### Searching crystals that contain indium for a target effective electron mass

The search covers 13 crystals that contain indium. The goal is an effective electron mass of 0.34 mₑ, within 0.01 mₑ. Each candidate is calculated in turn with PBE in Quantum ESPRESSO. The crystal structures used here were relaxed beforehand with PBEsol.

Earlier calculations provide the minimum direct gap of every candidate. The table shows them.

```
candidate,structure,minimum direct gap (eV)
In4SeS3,Pm,1.438
Al2InSb3,P3m1,0.678
Sc4In3N7,Cm,1.786
Al5In2P7,R3m,1.888
Al2GaInO6,R3,3.175
Sc3AlInN5,I4mm,0.378
Al2GaInO6,P-3m1,2.877
In2O3,P-3m1,0.809
AlGaIn2N4,P3m1,0.649
Al2GaInN4,Pm,1.674
ScGaInBN4,P2/m,1.713
Y3Sc2InN6,P2/m,0.573
InAlSb2,P-4m2,0.519
```

Earlier results on crystals that contain indium give a trend. Where the minimum direct gap is larger, the effective electron mass is mostly larger. The choice of candidate follows it. First comes Al2GaInN4, with an effective electron mass of 0.20 mₑ. That is too low. The next candidate has a larger minimum direct gap. It is Al5In2P7, at 1.888 eV, and it gives 0.36 mₑ. By a straight line through the last two results, the target lies near a minimum direct gap of 1.861 eV. Sc4In3N7 comes closest among the rest (1.786 eV) and gives 0.74 mₑ. Against the rule of thumb, Sc4In3N7 moved the result further from the target. The minimum direct gap alone does not settle it. The search continues. A smaller minimum direct gap should bring the value down, so ScGaInBN4 is chosen, with 1.713 eV. Its result is 0.34 mₑ. Its value meets the target of 0.34 mₑ. This is the crystal that was looked for.